The aim is the pressure at which W3Si4Ge2 (Cm) has a volume per atom of 13.42 Å³, within 0.02 Å³. Runs with PBEsol in VASP are used to find it. The available settings are limited to 0, 2, 4 and 8 GPa.

The run at 0 GPa comes first and gives 13.88 Å³. So far the value was too high. The next setting, 4 GPa, lies on the side indicated by the fact that pressure lowers the volume per atom. Its result was 13.64 Å³. By a straight line through the two latest values, the target lies at about 7.7 GPa. At 8 GPa, the nearest setting, the result is 13.43 Å³. This lies within the tolerance of the target, so the search ends.